The goal is a minimum direct gap of 5.0 eV, within 0.1 eV, among 13 crystals of space group R3. Each candidate is calculated in turn, using G0W0@PBE in VASP. Before these calculations, the crystal structures were relaxed with PBEsol.

Each candidate's mean atomic mass is known beforehand and given below.

```
candidate   mean atomic mass (u)
Li2NbAsO6                  27.77
ScAl2InSe6                 68.76
Li2HfMoO6                  38.43
LiNb2HO6                   28.98
MgZnGe2O6                  33.09
GaIn3O6                    51.02
Mg2VBO6                    20.64
KV2HO6                     23.80
Na2TiMoO6                  28.58
Al2Se3                     58.18
LaAlGa2O6                  40.13
Na2HfMoO6                  41.64
ZnCdGe2O6                  41.90
```

Earlier results for crystals of space group R3 show that those with a higher mean atomic mass mostly have a smaller minimum direct gap. This guides the choice of candidates. Starting from ScAl2InSe6, the calculated minimum direct gap is 2.1 eV. With the result too low, we turn to MgZnGe2O6, which has a lower mean atomic mass (33.09 u). Result: 5.2 eV. A linear estimate based on the last two results gives a mean atomic mass of about 35.39 u. Of the remaining crystals, Li2HfMoO6 is closest at 38.43 u, and its result is 5.0 eV. This crystal is the one sought, so the search ends after three runs.